Searching crystals of space group Cm for a target effective hole mass

Which of 13 crystals of space group Cm has an effective hole mass of 0.72 mₑ, within 0.10 mₑ? We answer this one candidate at a time. Each calculation uses TPSS in VASP.

Each candidate's band gap was calculated before. The values are listed here.

```
candidate	band gap (eV)
Y2GaN3	1.21
Sc3InO6	3.55
AlGaIn4As3P3	0.35
Ge3C5	0.76
Mg3CdS4	2.80
Al5As4P	1.52
GeC7	1.34
Ga5As4P	0.69
Mg3CdSe4	2.14
ScAl3O6	4.27
Mg3CdSe2S2	2.38
Al2In4As3P3	0.69
ScIn3O6	1.70
```

We limit the rule to crystals of space group Cm. For these, earlier results show that a larger band gap mostly means a larger effective hole mass. The next candidate is chosen accordingly. The search begins with Ge3C5. It gives 0.41 mₑ. The value is too low. We choose Y2GaN3, whose band gap is larger, at 1.21 eV. It returns 0.43 mₑ. The result lies below the target. So we move to a larger band gap. Al5As4P, with 1.52 eV, gives 0.28 mₑ. The value for Al5As4P moved further from the target. The tendency with band gap does not hold here. The search proceeds. Since the value is too low, a crystal with a larger band gap comes next. That is Mg3CdSe4, at 2.14 eV, and it yields 0.48 mₑ. The linear estimate from the last two results is a band gap of about 2.88 eV. The closest remaining candidate is Mg3CdS4, with 2.80 eV. Its result is 0.66 mₑ. The search ends with Mg3CdS4. Its value, 0.66 mₑ, meets the target. It took five runs.